Finding the share of S replaced by Se that gives Cr3Ag2TeS6 (P-62m) the wanted volume per atom

In this exercise, the share of S replaced by Se is varied until the volume per atom of Cr3Ag2TeS6 (P-62m) lies within 0.10 Å³ of 19.05 Å³. The volume per atom is calculated with PBEsol in CP2K. Runs can only be set up at the following settings: 0, 16.7, 66.7, 83.3 and 100 %.

A first calculation at 66.7 % yields 18.53 Å³. With the result below the target and only one run done, the direction is unclear. A run at 100 % gives 19.41 Å³. Next, a linear estimate from the last two runs gives about 86 %, so the run is made at 83.3 %. It gives 18.98 Å³. The target of 19.05 Å³ is now met within the tolerance, and the search is complete.